We look for the strain along [11-20] under uniaxial stress that brings the transverse strain of GeSeS (P3m1) to -0.4 %, within 0.1 %, using LDA calculations in CP2K. Only the settings -2, -1, +1 and +2 % are available for runs.

The search starts at -2 %, which gives 0.7 %. So far the value is too high, and a crystal that is stretched in one direction usually shrinks across it. Hence the next run uses +1 %. Result: -0.4 %. This matches the target of -0.4 % within the tolerance, so the search ends after two runs.